Notes on pressure and the target density of TaSbP2I2 (P-6m2)

Question: at which pressure does the density of TaSbP2I2 (P-6m2) reach 6.62 g/cm³, within 0.02 g/cm³? Calculations with PBE+D3(BJ) in GPAW are used to find out. Calculations are limited to 0, 0.5, 1, 1.5 and 2 GPa.

First run at 0 GPa: 6.45 g/cm³. Pressure raises the density. With the value too low, that points to 0.5 GPa as the next setting. Result: 6.54 g/cm³.

The last two runs, joined by a straight line, put the target near 0.94 GPa. Next is 1 GPa, the nearest available, with 6.62 g/cm³. That is within the tolerance of the target, so the search stops here.